Target: a formation energy of -0.58 eV/atom, give or take 0.03 eV/atom. Candidates: 10 crystals that contain tungsten. Method: PBE+D3(BJ) in VASP 6.6.1, one crystal per run. Known volumes per atom of the candidates, from earlier calculations:

| candidate | structure | volume per atom (Å³) |
|---|---|---|
| TaWSn2S8 | P3m1 | 19.92 |
| W2Te3Se | P-6m2 | 23.09 |
| W2Te3Se | P3m1 | 23.08 |
| TaW3Te2Se6 | Pm | 21.30 |
| NbWSe4 | Pmn2_1 | 20.50 |
| VWMo2S3O5 | Cm | 13.76 |
| In2W2GeP | Amm2 | 18.98 |
| TiW3Se5S3 | P3m1 | 19.13 |
| VW3Se4S4 | P-6m2 | 18.31 |
| W3MoS8 | P-6m2 | 17.37 |

Earlier results for crystals that contain tungsten show that those with a larger volume per atom mostly have a higher formation energy. That guides the choice here.

We start with W2Te3Se (P-6m2), which gives -0.17 eV/atom.

The result is above the target, so we move to a smaller volume per atom. NbWSe4 has 20.50 Å³ and gives -0.60 eV/atom.

This crystal meets the condition, and the search ends here.